Searching crystals that contain nitrogen for a chosen band gap

The question here is which of 8 crystals that contain nitrogen has a band gap of 0.4 eV, within 0.1 eV. The band gap is calculated one candidate at a time with LDA in FLEUR. Before these calculations, the crystal structures were relaxed with rev-vdW-DF2, which is another method.

The following table gives the mean atomic mass of all candidates, which is known beforehand.

```
candidate      mean atomic mass (u)
AsN (Cmc2_1)                     44
BN (Fmm2)                        12
AlB3N4 (Pm)                      14
BN (P-6m2)                       12
GaN (P-6m2)                      42
AlBSbN (P3m1)                    43
B2SbN (P-3m1)                    39
SnPbNF (Pmm2)                    90
```

Earlier results for crystals that contain nitrogen show that those with a higher mean atomic mass mostly have a lower value of the band gap. This was used to guide the choice of candidates.

1. Starting with GaN, the band gap comes out as 1.2 eV.
2. Since the result is above the target, a crystal with a higher mean atomic mass is chosen next. This is AsN, whose mean atomic mass is 44 u, and it gives 1.2 eV.
3. The result lies above the target, so SnPbNF is tried next, as its mean atomic mass is higher (90 u). It gives 0.0 eV.

Taking the results so far together with the rule that guided the search, the crystal we were looking for should have a mean atomic mass between 44 u and 90 u. None of the remaining candidates falls in that range, so the search ends here without a match. The closest result was that of SnPbNF, at 0.0 eV.